Which of 15 crystals of four elements has a density of 4.62 g/cm³, within 0.10 g/cm³? We calculated the density for one candidate at a time with PBE+U in the unnamed plane-wave code.

Each candidate's mean atomic mass, already known, is given below.

```
candidate,mean atomic mass (u)
Li2ZrWO6 (P4/m),38.5
TiAlBi2O6 (P4/mmm),58.9
La2ZrPbO6 (R-3),67.2
Li2WGeO6 (P4/m),36.6
La2HfPbO6 (R-3),76.0
ScAlCu2O4 (P-3m1),32.9
Ba2HfTiO6 (Pmm2),59.7
ZrTi2Pb3O9 (P4/mmm),63.5
BaSrTi2O6 (R3m),41.7
Ca2ZrTiO6 (I4/m),31.5
Ba2ZrTiO6 (P4/mmm),51.0
Zr2SiGeO8 (Cmm2),34.3
BaSrZr2O6 (R3m),50.3
Ba2TiSnO6 (P4/mmm),53.7
Li3In2CoO6 (C2/m),33.8
```

For crystals of four elements, earlier results show that a higher mean atomic mass mostly goes with a higher density. The choice of candidate follows this.

Starting with Zr2SiGeO8, we obtain 5.22 g/cm³.

The value is too high, so the next candidate, Ca2ZrTiO6, has a lower mean atomic mass (31.5 u). It yields 4.20 g/cm³.

A linear estimate from the last two points suggests a mean atomic mass near 32.7 u. The closest remaining candidate is ScAlCu2O4, at 32.9 u, giving 4.63 g/cm³.

This meets the target of 4.62 g/cm³, so it is the crystal in question.